Goal: find among 9 crystals that contain nitrogen a crystal whose elastic constant C11 is 65 GPa, within 10 GPa. Each candidate was calculated separately with PET-OMat-S in UPET 0.3.1.

Earlier calculations had given the volume per atom for every candidate, as shown in the following table.

| candidate | volume per atom (Å³) |
|---|---|
| Hf3SiN4 (Pm-3m) | 11.531 |
| TiWN (I4_1md) | 12.319 |
| TiNbRuN3 (P3m1) | 10.243 |
| Y4AlGa3N8 (P3m1) | 14.851 |
| Ga4Sb2PN (R3m) | 22.776 |
| ZrCrMo4N6 (P3m1) | 10.187 |
| Ti2Nb3CrN6 (P3m1) | 10.166 |
| V3In3N8 (P-6) | 15.168 |
| Sc3InN (Pm-3m) | 17.895 |

The choice followed earlier results for crystals that contain nitrogen, in which a larger volume per atom was mostly accompanied by a lower elastic constant C11. The first candidate was Sc3InN, and its elastic constant C11 came out as 210 GPa. Too high. The next candidate, Ga4Sb2PN, had a larger volume per atom of 22.776 Å³ and came out at 62 GPa. That matched the target of 65 GPa, and no further crystals were checked.